### Finding, among crystals of space group P4/mmm, a crystal that meets a required mean nearest-neighbour distance

The task is to find one of 13 crystals of space group P4/mmm whose mean nearest-neighbour distance is 2.75 Å, within 0.02 Å. The mean nearest-neighbour distance is obtained from calculations with PW91 in GPAW, made for a single candidate at a time.

Each candidate's mean atomic mass is known beforehand, as the following table shows.

\begin{tabular}{lr}
\hline
candidate & mean atomic mass (u) \\
\hline
YAlN2 & 35.98 \\
PdRu & 103.75 \\
TiGa & 58.80 \\
NiCu & 61.12 \\
HfTaC2 & 95.87 \\
ScAlN2 & 24.99 \\
TiNbC2 & 41.20 \\
ScGaN2 & 35.67 \\
HfTiC2 & 62.59 \\
NbIr & 142.56 \\
LiBi & 107.96 \\
YScP2 & 48.95 \\
TaMoC2 & 75.23 \\
\hline
\end{tabular}

Earlier results for crystals of space group P4/mmm show that those with a higher mean atomic mass mostly have a larger mean nearest-neighbour distance as well, and this guides the choice among the candidates.

We begin with TiGa, for which the calculation gives 2.81 Å. Being too high, this points towards a lower mean atomic mass. The candidate YScP2, with a mean atomic mass of 48.95 u, gives 2.75 Å. With this value inside the tolerance, the crystal in question has been found.